The question is which of 10 films with (001) faces has an ionisation energy of 6.15 eV, within 0.10 eV. We calculate the ionisation energy one candidate at a time, with HSE06@PBE in GPAW 26.7.0. For the structures themselves we relied on a previous relaxation with PBE. The following table lists the band gap for each candidate, taken from earlier calculations.

```
candidate	crystal structure	film	band gap (eV)
AlBiO3(001)	C2/m	13.5 Å	2.812
ZnAs(001)	Pbca	3.8 Å	1.600
NaF(001)	rock salt	9.4 Å	7.657
MgS(001)	rock salt	13.1 Å	3.780
Ga2Ge2O7(001)	C2/c	4.6 Å	4.474
PbTe(001)	rock salt	13.1 Å	1.543
Al2O3(001)	C2/m	5.5 Å	4.740
SrO(001)	rock salt	7.8 Å	3.732
PbF2(001)	Pnma	11.7 Å	5.653
MoPbO4(001)	I4_1/a	15.4 Å	4.141
```

In earlier results for films with (001) faces, the band gap and the ionisation energy mostly rise together: a larger band gap tends to come with a higher ionisation energy. This informs which candidate we take.

First we calculate Al2O3(001) and obtain 7.90 eV. The result exceeds the target. Next comes ZnAs(001), with a smaller band gap of 1.600 eV, and it gives 5.07 eV. Treating the last two results as lying on a straight line, we expect the target near a band gap of 2.798 eV. We take AlBiO3(001), whose band gap of 2.812 eV is closest, and get 6.16 eV. With this crystal the target of 6.15 eV is met, and the search ends after three runs.